Using Quantum ESPRESSO 7.5 with BLYP, we look for the pressure at which the minimum direct gap of Mg2SiO4 (spinel) comes to 5.38 eV, to within 0.03 eV. Relaxation of the structures had been done with PBEsol ahead of these runs. At settings other than 0, 2.5, 5 and 7.5 GPa, no runs can be done.

First run: 2.5 GPa, giving 5.46 eV.
Since the value is too high and a single run cannot tell the direction, 0 GPa is tried next, giving 5.32 eV.
Closest to the target of 5.38 eV is 0 GPa, at 5.32 eV, but it still lies outside the tolerance, as does the other neighbouring setting. The two settings, 0 GPa and 2.5 GPa, bracket the target. A straight line between their results meets it at about 1.1 GPa.